Among 9 crystals of space group P-3m1, the search looks for one with a maximum atomic spin moment of 1.410 μB (within 0.090 μB). Each candidate is calculated separately with PBEsol in GPAW. The geometries were not relaxed with the method used for the values here, but with rev-vdW-DF2. The following table collects the density of states near the Fermi level of the candidates, as found in earlier calculations.

```
candidate	DOS within 0.2 eV of the Fermi level (states/eV per atom)
VPt2Se6	0.4
FeI2	1.5
FeCl2	0.8
VSn2Se6	0.4
CrTe2	0.5
HfVSe2S2	0.3
Zr2VSe6	0.4
Hf2VSe6	0.3
VSnSe2S2	0.3
```

Earlier results for crystals of space group P-3m1 show that those with a higher density of states near the Fermi level mostly have a larger maximum atomic spin moment. This guides the choice of candidates.

First, CrTe2 is calculated. Its maximum atomic spin moment is 2.532 μB. Too high, so the next choice is HfVSe2S2, whose density of states near the Fermi level is lower (0.3 states/eV per atom). The result is 1.053 μB. Too low, so the next choice is VPt2Se6, whose density of states near the Fermi level is higher (0.4 states/eV per atom). The result is 1.427 μB. This crystal meets the target of 1.410 μB, which ends the search.